To find the biaxial strain in the (001) plane giving TaW2 (Fmmm) a Fermi velocity of 8.104 ×10⁵ m/s (tolerance 0.030 ×10⁵ m/s), a series of LDA calculations was run in VASP. Calculations are available only at the following settings: -0.75, 0, +0.75 and +1.5 %.

Run 1 at 0 % gives 8.268 ×10⁵ m/s. The result exceeds the target. A second run at −0.75 %, needed to establish the direction, yields 8.446 ×10⁵ m/s. A linear estimate from the last two points puts the target near +0.69 %. The run at +0.75 %, the closest available setting, gives 8.092 ×10⁵ m/s. This meets the target of 8.104 ×10⁵ m/s within the tolerance, and the search stops here.